**Finding the pressure that gives NaBr (rock salt) a target mean nearest-neighbour distance**

This section searches for the pressure at which NaBr (rock salt) has a mean nearest-neighbour distance of 2.89 Å, within 0.01 Å. The runs use PBEsol in GPAW. No values are stored for settings other than 0, 0.5, 1, 1.5 and 2 GPa.

A first calculation at 1 GPa yields 2.92 Å.

So far the result is too high, and pressure usually brings the atoms closer together. This points to 2 GPa as the next setting. It gives 2.89 Å. This is within the tolerance, so the search ends here.